Using UPET 0.3.1 with PET-OMat-S, several runs were made to find the pressure at which RuMoTe2Se2 (P2/m) has a lattice parameter c of 6.440 Å, allowing a difference of 0.003 Å. Calculations can only be carried out at the following settings: 0, 1, 2 and 4 GPa.

The search starts at 0 GPa, where the result is 6.500 Å. The current result is too high. From physics it is known that pressure usually shortens the lattice parameters. Following this, the next run used 2 GPa and gave 6.468 Å. Following a straight line through the last two points, the target should be reached at about 3.7 GPa. At 4 GPa, the closest setting available, the result is 6.441 Å. The result is within the tolerance, so the search is complete after three runs.